Using LDA in CP2K, I searched for the biaxial strain in the (10-10) plane that brings the maximum zone-centre phonon frequency without LO shift of AlInSbAs (P3m1) to 337.33 cm⁻¹, within 0.60 cm⁻¹. Runs can be done at -0.75, 0, +0.75 and +1.5 % and at no other setting.

My first run was at 0 %. It gave 343.79 cm⁻¹. The value is too high, and one run alone does not show the direction. A second run at -0.75 % gave 349.97 cm⁻¹. The last two runs put the target at about +0.78 % on a straight line. At +0.75 %, the nearest available setting, I got 340.50 cm⁻¹. A linear estimate from the last two runs points to about +1.25 %. I used +1.5 %, the closest available setting, and it gave 337.58 cm⁻¹. Since this lies within the tolerance, no further runs were needed. The search took four runs in total.